We searched among 10 crystals of three elements for one with an elastic constant C33 of 110.3 GPa, within 4.0 GPa, calculating the elastic constant C33 with PET-OMAD-S in UPET for one candidate at a time. Values of the volume per atom for all candidates are available from earlier calculations and are listed below.

| candidate | volume per atom (Å³) |
|---|---|
| Al4GaP5 (R3m) | 20.397 |
| Si7Ge8Sn (P-4m2) | 22.023 |
| SiGe7Sn4 (P3m1) | 26.245 |
| NaInSe2 (R-3m) | 23.831 |
| Zn4Te3Se (P-4m2) | 26.536 |
| KZnAs (P6_3/mmc) | 25.802 |
| HfW2N3 (P-3m1) | 10.403 |
| Al5BiSb4 (I-4m2) | 29.682 |
| MgCd2Te3 (I-4m2) | 33.942 |
| Si14GeSn (P-42m) | 20.925 |

Earlier results for crystals of three elements link a larger volume per atom to a lower elastic constant C33 in most cases, and this tendency served as a guide in choosing among them.

The search started with KZnAs, whose elastic constant C33 comes out as 44.0 GPa. As the value lies below the target, the search continued with Si7Ge8Sn, which has a smaller volume per atom of 22.023 Å³ and gives 111.6 GPa. This candidate is accordingly the crystal in question, which brought the search to an end.